The task was to find a crystal with a band gap of 0.85 eV, within 0.07 eV, among 11 crystals that contain bismuth. Calculations used PBE in FLEUR MaX-R8.1, one crystal after another. A prior relaxation with PBEsol supplied the crystal structures.

The mean atomic mass was already known for every candidate. It is listed below.

```
candidate           mean atomic mass (u)
LaReBiSb (I4/mmm)                 163.97
BiSb (P2/m)                       165.37
RbBiS2 (R-3m)                      89.64
Rb2TlBiCl6 (Fm-3m)                 79.70
KHf2BiO6 (P4/mmm)                  70.11
SrMg2Bi2 (P-3m1)                  110.84
AuPdSnBi (P3m1)                   157.77
Sc6GaBiC2 (P4/mmm)                 57.25
Bi2SO2 (I4/mmm)                    96.40
Mn2Cu2BiAs (P4mm)                  86.81
LuBi2ClO4 (P4/mmm)                 86.55
```

Earlier results for crystals that contain bismuth showed a pattern. Those with a higher mean atomic mass mostly had a smaller band gap. This guided the choice. The first candidate was LaReBiSb. Its band gap came out as 0.00 eV. The result was below the target. We chose SrMg2Bi2, whose mean atomic mass was lower at 110.84 u. It gave 0.57 eV. A straight line through the last two results put the target at a mean atomic mass of about 84.74 u. Of the crystals left, LuBi2ClO4 came nearest, with 86.55 u. It gave 1.26 eV. The linear estimate gave a mean atomic mass of about 100.98 u. Bi2SO2, at 96.40 u, was the nearest candidate left. Its result was 0.85 eV. This was the crystal we were looking for. The search stopped.